# Tuning the minimum direct gap of InSb (wurtzite) by thickness of a film with (11-20) faces

Target: minimum direct gap of InSb (wurtzite) equal to 1.018 eV, within 0.030 eV. The thickness of a film with (11-20) faces needed is found from PBE+D3 calculations in CP2K. The available settings are limited to 4.7, 7, 9.4 and 11.7 Å.

A first run at 11.7 Å gives 0.741 eV. Since the first run, at the outermost setting, came out too low, the search is confined to the settings on one side of it. The next run, at 7 Å, gave 1.116 eV. The results at 7 Å and 11.7 Å bracket the target. 9.4 Å, between them, gives 1.001 eV. This meets the target of 1.018 eV within the tolerance. No further runs were made.